Finding a crystal with a wanted elastic constant C33 among crystals that contain beryllium

Using PET-MAD-S 1.6+D3(BJ) in UPET, we will calculate the elastic constant C33 of 9 crystals that contain beryllium one by one until we find one at 130 GPa, allowing a deviation of 2 GPa. Since the volume per atom of each candidate was calculated earlier, we can list it right away:

<table>
<tr><th>candidate</th><th>structure</th><th>volume per atom (Å³)</th></tr>
<tr><td>Zn3Be2SeS4</td><td>R3m</td><td>17.8</td></tr>
<tr><td>Zn3BeS4</td><td>P3m1</td><td>18.0</td></tr>
<tr><td>BeCdSeS</td><td>P3m1</td><td>20.6</td></tr>
<tr><td>BeTe</td><td>wurtzite</td><td>22.3</td></tr>
<tr><td>BeCdSeS</td><td>R3m</td><td>20.7</td></tr>
<tr><td>MgBeHgS3</td><td>P3m1</td><td>20.5</td></tr>
<tr><td>Be2GaCuS4</td><td>I-42m</td><td>16.2</td></tr>
<tr><td>Zn2BeHg2Te5</td><td>R3m</td><td>29.5</td></tr>
<tr><td>Be3CdSeS3</td><td>P3m1</td><td>17.3</td></tr>
</table>

Earlier results for crystals that contain beryllium show that those with a larger volume per atom mostly have a lower elastic constant C33. We can use this to guide the choice.

To start, we calculate Zn3Be2SeS4 and obtain 172 GPa. The value lies above the target. A crystal with a larger volume per atom is therefore next: BeTe, whose volume per atom is 22.3 Å³. It gives 129 GPa. That value is close enough to the target of 130 GPa, and this crystal is the one the search was after. It took two runs.